### Which strain along [0001] under uniaxial stress gives TiNbAlC (P-6m2) the mean nearest-neighbour distance we want?

The goal is to find the strain along [0001] under uniaxial stress that brings the mean nearest-neighbour distance of TiNbAlC (P-6m2) to 2.319 Å, with a tolerance of 0.001 Å. Each run is a PBEsol calculation in VASP. The available runs cover 0, +1, +2 and +3 %, and no other settings.

The first run, at 0 %, gives 2.303 Å. The current value is too low. We know that stretching a crystal usually moves its atoms apart. That points to +1 % as the next setting, and it gives 2.308 Å. The linear estimate from the last two runs is about +3.2 %. Of the available settings, +3 % is nearest. It gives 2.319 Å. We are within the tolerance now, so the search stops here after three runs.